Among 10 crystals of space group P-62c, we look for one whose lattice parameter a is 5.245 Å, allowing 0.090 Å. Each candidate's lattice parameter a is calculated in turn using PET-OMat-S in UPET.

The mean atomic mass is already known for every candidate and is listed below:

| candidate | mean atomic mass (u) |
|---|---|
| TiTaNbN3 | 61 |
| TaNbWC3 | 82 |
| TaV2C3 | 53 |
| V2WC3 | 54 |
| Ca3Ag3As2P | 69 |
| Ca3Ag3AsP2 | 65 |
| Ta2NbN3 | 83 |
| Zr6SiSnB | 78 |
| Mo3AsP2 | 71 |
| NbVCrN3 | 40 |

Since earlier results for crystals of space group P-62c show that a higher mean atomic mass mostly comes with a larger lattice parameter a, we choose the next candidate with this in mind.

The first candidate is Ca3Ag3As2P, whose lattice parameter a comes out at 7.208 Å. The result is too high, so we pick NbVCrN3, which has a lower mean atomic mass of 40 u. Its calculation gives 5.019 Å. As this falls short, the next choice is TaV2C3, whose mean atomic mass of 53 u is higher, and its result is 5.036 Å. Since the result is below the target, we turn to a crystal with a higher mean atomic mass, namely V2WC3 (54 u). It gives 4.949 Å. With V2WC3, the value moved away from the target instead of towards it, which shows that the mean atomic mass is not the only factor. We continue the search. Since the result is below the target, we turn to a crystal with a higher mean atomic mass, namely TiTaNbN3 (61 u). It gives 5.202 Å. We have therefore found the crystal in question and can stop here.